## Finding a match in band gap among crystals of space group R3m that contain nitrogen

The question is which of 11 crystals of space group R3m that contain nitrogen has a band gap of 1.52 eV, within 0.10 eV. I calculated the band gap with r2SCAN in the unnamed code, one candidate at a time. The structures themselves come from an earlier relaxation with PBEsol, not with the method used here.

The mean atomic mass is already known for every candidate:

```
candidate	mean atomic mass (u)
AlGa4N5	38
HfTiN2	64
ScAlN2	25
CrMo2Si2N5	37
AlMo2Si2N5	35
Sc2GaIn2N5	46
HfNbCN	74
SiGe4SnN8	39
ZrSi2N4	29
TiTaCN	64
Si2GeN4	26
```

Looking at earlier results for crystals of space group R3m that contain nitrogen, those with a higher mean atomic mass tend to have a smaller band gap. I used that to pick candidates.

First up: HfTiN2, with a band gap of 0.00 eV. That's too low, so next is a crystal with a lower mean atomic mass: SiGe4SnN8, at 39 u. It gives 2.03 eV. From the last two results, a linear estimate gives a mean atomic mass of about 45 u. Of the remaining crystals, Sc2GaIn2N5 is nearest with 46 u. Its result is 1.45 eV. This crystal fits 1.52 eV, which means the search is over after three runs.